Finding the pressure that gives SnTe (Pnma) a desired mean nearest-neighbour distance

Calculations with rev-vdW-DF2 in VASP 6.6.1 are used to determine the pressure at which SnTe (Pnma) reaches a mean nearest-neighbour distance of 2.959 Å, allowing a deviation of 0.002 Å. Calculations are available only at 0, 1, 2, 3 and 4 GPa, so the answer can be given only in terms of these settings.

The first run, at 1 GPa, gives 2.969 Å. It is established that pressure usually brings the atoms closer together. As the value found up to this point is too high, the search continued at 3 GPa, where the calculation gave 2.949 Å. A straight line through the last two runs reaches the target at about 2.0 GPa. The nearest available setting is 2 GPa, which gives 2.959 Å. Since this agrees with the target of 2.959 Å within the tolerance, no further runs are needed.

The runs described above are collected in the table below, in the order in which they were carried out.

```
pressure (GPa)  mean nearest-neighbour distance (Å)
1                                             2.969
3                                             2.949
2                                             2.959
```